Which of the crystals that contain sodium has the wanted mean nearest-neighbour distance?

The goal here is to find, among 8 crystals that contain sodium, a crystal with a mean nearest-neighbour distance of 2.2228 Å, within 0.0100 Å. Each candidate is calculated separately with PBE+U in VASP 6.6.1.

For every candidate, the mean atomic mass is already known. It is given in the following table.

```
candidate           mean atomic mass (u)
Na2LiCu3Cl6 (P31m)                    38
NaLi2Cu3Cl6 (P31m)                    37
NaLuO2 (R-3m)                         57
NaMn2InTe4 (I-42m)                    95
NaLaO2 (R-3m)                         48
NaLaZr2O6 (P4/mmm)                    44
NaScO2 (R-3m)                         25
NaYO2 (R-3m)                          36
```

We can narrow the search with a trend seen in earlier results for crystals that contain sodium: those with a higher mean atomic mass mostly also have a larger mean nearest-neighbour distance. For NaLuO2, the first candidate, the calculated mean nearest-neighbour distance is 2.3264 Å. Too high. The next choice is NaLaZr2O6, with a lower mean atomic mass of 44 u, and it yields 2.2279 Å. This crystal is the one we were looking for, so the search ends after two runs.